Searching crystals of space group Fd-3m that contain nitrogen for a target shear modulus

Target: a shear modulus of 110.43 GPa, within 3.00 GPa, from a pool of 8 crystals of space group Fd-3m that contain nitrogen. Each run covers one candidate, using PET-OMat-S in UPET.

Earlier calculations give the mean nearest-neighbour distance of each candidate, listed below.

| candidate | mean nearest-neighbour distance (Å) |
|---|---|
| TiCrN2 | 2.081 |
| Hf3N4 | 2.116 |
| Ge3N4 | 1.944 |
| NbCrN2 | 2.105 |
| Sn3N4 | 2.145 |
| Zr3N4 | 2.140 |
| YScN2 | 2.338 |
| Si3N4 | 1.816 |

Guiding the search is a trend seen earlier in crystals of space group Fd-3m that contain nitrogen, whose members with a larger mean nearest-neighbour distance mostly show a lower shear modulus.

Starting from Zr3N4, the calculated shear modulus is 79.57 GPa.

Since the result falls short, the next pick has a smaller mean nearest-neighbour distance: TiCrN2 at 2.081 Å, yielding 111.12 GPa.

The search is therefore over: this crystal meets 110.43 GPa.